**Finding the biaxial strain in its plane that gives SnSe2 (single layer) its target film height**

This part of the work searches over biaxial strain in its plane for SnSe2 (single layer) until its film height matches 3.134 Å to within 0.006 Å, using PBEsol calculations in VASP. We can carry out the calculations at -1.5, 0, +1.5 and +3 %, and at no other settings.

The first run, at 0 %, gives 3.176 Å. That is too high, and one run doesn't tell us which way to go, so we tried +1.5 % next. It gives 3.138 Å. We are now within the tolerance of the target, so no further runs are needed. In total the search took two runs.